The goal is a heat capacity at 300 K of 25.5 J/(K·mol of atoms), within 0.1 J/(K·mol of atoms). There are 9 crystals of the Cu3Au type to choose from, and each is calculated with PET-OMAD-S in UPET only when needed. The table below lists the volume per atom of every candidate, taken from earlier calculations.

```
candidate  volume per atom (Å³)
CuMo3                    14.275
LaIn3                    25.977
LaTl3                    27.745
ScPd3                    15.364
AuPt3                    15.463
HfIr3                    15.077
CuPt3                    14.153
ZnPt3                    14.519
LaPb3                    29.504
```

Earlier results for crystals of the Cu3Au type show that those with a larger volume per atom mostly have a higher heat capacity at 300 K, and this guides the choice. The first candidate is CuMo3, with a heat capacity at 300 K of 23.8 J/(K·mol of atoms). The result is too low, so the search moves to a larger volume per atom. For LaTl3, with 27.745 Å³, the value is 26.0 J/(K·mol of atoms). Next, a linear estimate from the last two results gives a volume per atom of about 24.684 Å³, so LaIn3 (25.977 Å³) is calculated. It gives 25.5 J/(K·mol of atoms). That is within the tolerance, so this crystal is the answer, found after three runs.